Finding the strain along [1-100] under uniaxial stress that gives Si4SnC5 (P3m1) a chosen minimum direct gap

Suppose we need the minimum direct gap of Si4SnC5 (P3m1) to be 2.438 eV, within 0.008 eV. We find the strain along [1-100] under uniaxial stress that achieves this by calculating with GFN1-xTB in tblite at one setting after another. Runs were not possible at arbitrary settings. We could use -3, -2, -1 and 0 % and no others.

To start, we try −2 %, which gives 2.383 eV. The value is below the target. With only one point we cannot yet say in which direction to move, so we try −3 % next and get 2.326 eV. A linear estimate from the last two runs puts the target at roughly −1.0 %. The nearest setting available is −1 %, and the run there yields 2.434 eV. This result meets the target within the tolerance, so we stopped the search at this point.